The task is to find the share of Si replaced by Sn at which SiO2 (P6_322) has a formation energy of −1.6104 eV/atom, within 0.0800 eV/atom. I use r2SCAN calculations in VASP for it. The available runs cover 0, 25, 50, 75 and 100 %, with nothing in between.

At 100 %, the first run comes out at −1.4049 eV/atom. The first run was made at an extreme of the available settings, and the value obtained was too high. Only the settings on one side therefore remain, and 75 % is taken next. It gives −1.8041 eV/atom. Although −1.6104 eV/atom falls between the results for the neighbouring settings 75 % and 100 %, neither of them comes within the tolerance, so the search ends without a match. Of the two, 75 % comes closest with −1.8041 eV/atom, and interpolating linearly between them puts the target near 87 %.